### Searching crystals that contain germanium for a wanted density

The task is to find, among 9 crystals that contain germanium, a crystal whose density is 6.57 g/cm³ within 0.20 g/cm³. The calculations use PET-OMat-S in UPET 0.3.1. They are done one candidate at a time. We already know the mean atomic mass of every candidate. It is listed below:

```
candidate  structure  mean atomic mass (u)
SrAlGe         P-6m2                  62.4
Ge2BiSbS5         Cm                  70.7
V2SiGe3         Amm2                  58.0
CaGeN2          R-3m                  35.2
Co3Ge2         P-6m2                  64.4
TiTaSiGe        Pmmm                  82.4
Si3Ge         P2_1/m                  39.2
GeSn           I-4m2                  95.7
Si2GeO6         C222                  25.0
```

We know something from earlier results. In crystals that contain germanium, the density is mostly higher when the mean atomic mass is higher. The search uses this. The search begins with Si3Ge, which gives 3.08 g/cm³. Too low. The next choice is Ge2BiSbS5, whose mean atomic mass is higher, at 70.7 u. Its result is 4.67 g/cm³. We are below the target. We pick a crystal with a higher mean atomic mass. That is GeSn, with 95.7 u, and it gives 6.68 g/cm³. That crystal meets the target of 6.57 g/cm³. The search ends after three runs.